## Adjusting biaxial strain in the (110) plane to set the band gap of NbCoPb (half-Heusler)

The question is at which biaxial strain in the (110) plane the band gap of NbCoPb (half-Heusler) equals 0.836 eV, to within 0.020 eV. It is answered by WC calculations carried out in Elk 10.4.9. The geometries are those obtained from an earlier relaxation with PBEsol. Runs are available only at the following settings: 0, +1.5, +3 and +4.5 %.

At +4.5 %, the calculated value is 0.516 eV. The initial run, at the outermost available setting, gave a value that is too low. One side of the range is left. +3 % is tried next and yields 0.788 eV. The change was in the right direction but too small. Continuing to +1.5 % gives 0.905 eV. Since the target of 0.836 eV lies between the results for the adjacent settings +1.5 % and +3 %, and neither is within the tolerance, the search stops here. Best result: +3 %, with 0.788 eV. The straight line joining both results crosses the target at roughly +2.4 %.